At which strain along [010] under uniaxial stress does the maximum zone-centre phonon frequency without LO shift of Ga3InN4 (Pm) reach 668.07 cm⁻¹, within 0.90 cm⁻¹? PBE calculations in VASP answer this. Calculations are available only at the following settings: -2, -1, 0, +1 and +2 %.

The run at 0 % comes first and gives 660.46 cm⁻¹. Since the value is too low and its trend unknown, a second run is made at −1 %. It yields 665.10 cm⁻¹. By a linear estimate, the target lies at about −1.6 %. The next run uses the nearest available setting, −2 %, and gives 669.84 cm⁻¹. Neither −2 % nor −1 % gives a result within the tolerance, although the target of 668.07 cm⁻¹ lies between their results and no setting exists between them. The closer of the two is −2 %, with 669.84 cm⁻¹. Linear interpolation puts the target near −1.6 %.